Finding the pressure that gives Zr3GaMo3Sn (R3) a chosen density

The pressure is varied until the density of Zr3GaMo3Sn (R3), calculated with PBEsol in VASP 6.6.1, lies within 0.03 g/cm³ of 9.27 g/cm³. The choice is limited to 0, 3, 6, 9 and 12 GPa, since runs are possible only there.

The first run, at 0 GPa, gives 8.68 g/cm³. 6 GPa comes next and gives 8.99 g/cm³. It was chosen because the value so far is too low and pressure raises the density. By a straight line through the last two points the target lies at about 11.4 GPa. The run at 12 GPa, nearest to it, gives 9.27 g/cm³. The result is within the tolerance, and no further run is needed.

All runs described above are collected here in order.

```
pressure (GPa)  density (g/cm³)
0                          8.68
6                          8.99
12                         9.27
```